# Finding the biaxial strain in the (0001) plane at which Li2BrCl (P3m1) reaches a target band gap

I looked for the biaxial strain in the (0001) plane that brings the band gap of Li2BrCl (P3m1) to 6.77 eV, within 0.01 eV, using B3LYP in VASP and trying one setting after another. The crystal structures themselves had been relaxed beforehand with PBEsol. The settings open to us are -1, 0, +1 and +2 %, and no other values can be run.

My starting point was 0 %, and the result there was 6.80 eV. This was above the target, but with only one run I could not tell which direction to take, so I tried +1 % next and got 6.83 eV. A straight line through the last two runs reaches the target at about -1.0 %, and the nearest setting available is -1 %, which gave 6.77 eV. Since this lies within the tolerance, the search was complete after three runs.